The question was which of 8 crystals of space group Fm-3m has a density of states at the Fermi level of 0.41 states/eV per atom, to within 0.03 states/eV per atom. I calculated the density of states at the Fermi level for one candidate at a time with PBE in the unnamed code. For each candidate, the mean nearest-neighbour distance is known from earlier work, and I've listed it below.

```
candidate  mean nearest-neighbour distance (Å)
Ca2TiRuO6                               2.1020
NiCu6Pt                                 2.5959
Ba2TiRuO6                               2.1707
Rb2TaCl6                                2.6936
Cu6PtAs                                 2.6471
Cu6PdPt                                 2.6328
Rb2MoCl6                                2.6717
TiRuPb2O6                               2.1469
```

Earlier results for crystals of space group Fm-3m show that those with a larger mean nearest-neighbour distance mostly have a higher density of states at the Fermi level, and I used that to guide the choice.

I started with Ba2TiRuO6, which came out at 0.23 states/eV per atom. Being below the target, this pointed towards a larger mean nearest-neighbour distance, so I took Cu6PdPt next, with a mean nearest-neighbour distance of 2.6328 Å, and got 0.41 states/eV per atom. So this is the crystal in question, and the search ended after two runs.